This section determines the strain along [110] under uniaxial stress at which the volume per atom of Si4GeC5 (I-4) reaches 10.277 Å³, within 0.009 Å³. The question is answered by calculations with LDA in CP2K. Results can be obtained at -3, -2, -1 and 0 %, and at no other settings.

The search begins at 0 %, where the result is 10.338 Å³.

It is known that stretching a crystal usually gives it more volume. As the value at this stage is too high, the search proceeds to −1 %, which gives 10.274 Å³. This value lies within the tolerance, and the search concludes.